Which of the 8 films that contain lithium has an ionisation energy of 4.26 eV, within 0.10 eV? We calculate the ionisation energy of one candidate after another with HSE06@PBE in GPAW 26.7.0. All structures had been relaxed with r2SCAN before the properties were calculated with a different method. The following table gives the band gap of every candidate, as found in earlier calculations.

| candidate | crystal structure | film | band gap (eV) |
|---|---|---|---|
| LiBC(11-20) | P6_3/mmc | 6.9 Å | 1.73 |
| LiGaO2(010) | Pna2_1 | 9.6 Å | 4.55 |
| Li2SO4(100) | P2_1/c | 8.1 Å | 7.57 |
| Li2GeO3(100) | Cmc2_1 | 9.7 Å | 5.65 |
| Na5LiC6(010) | Imm2 | 12.1 Å | 4.66 |
| Li4HN(110) | I4_1/a | 8.5 Å | 2.88 |
| Li2Se(110) | antifluorite | 12.8 Å | 4.00 |
| LiCl(110) | rock salt | 10.7 Å | 6.38 |

To decide which candidate to try, we rely on earlier results for films that contain lithium, in which those with a larger band gap mostly also have a higher ionisation energy. For the first candidate, Na5LiC6(010), the calculation gives 5.62 eV. The result is too high, so we pick Li4HN(110), which has a smaller band gap of 2.88 eV. Its calculation gives 4.26 eV. The search is finished after two runs, since Li4HN(110) gives 4.26 eV and so meets the target of 4.26 eV.